At which biaxial strain in the (0001) plane does the band gap of Hf5Se8S2 (P-3m1) come to 0.208 eV, within 0.020 eV? This is determined here by calculations with PBEsol, carried out in GPAW. Structural relaxation was carried out in advance with PBE+D3(BJ), and the values were calculated for those structures. Runs can be performed at -1.5, 0, +1.5 and +3 %, and at no settings in between.

The search begins at +3 %, with a result of 0.420 eV.
The opening run sat at one end of the available settings, and the value it produced was too high. The remaining candidates all lie on one side, so 0 % comes next. Its result is 0.199 eV.
Since this falls within the tolerance, the search is finished.